We look for the share of Ga replaced by Al at which GaAs (zinc blende) has a mean nearest-neighbour distance of 2.4759 Å, within 0.0004 Å. The runs use MACE-MPA-0 in MACE. Only the following settings are available for calculation: 0, 25, 50, 75 and 100 %.

Starting at 0 % gives 2.4851 Å.
The first run, made at the end of the available range, gave too high a value. This leaves the settings on one side only. Of these, 25 % is next, and it yields 2.4783 Å.
Not yet far enough. Continuing to 50 % yields 2.4778 Å.
The value moved toward the target but did not reach it. Going further, to 75 %, gives 2.4771 Å.
Since the last step fell short, 100 % is tried next. The result is 2.4762 Å.
The deviation from the target 2.4759 Å is within the tolerance. The search ends here.